For Ga2O3 (R-3c), the pressure was sought at which the calculated maximum zone-centre phonon frequency without LO shift equals 682 cm⁻¹ within 3 cm⁻¹. All runs used PBEsol in VASP. At 0, 3, 6 and 12 GPa, and at no other setting, runs could be performed.

Starting at 0 GPa, the calculation yields 669 cm⁻¹.
Here the opening run sat at a limit of the range and came out too low. The search therefore turns to the remaining side, where 3 GPa gives 684 cm⁻¹.
The result meets the target of 682 cm⁻¹ within the tolerance, which ends the search.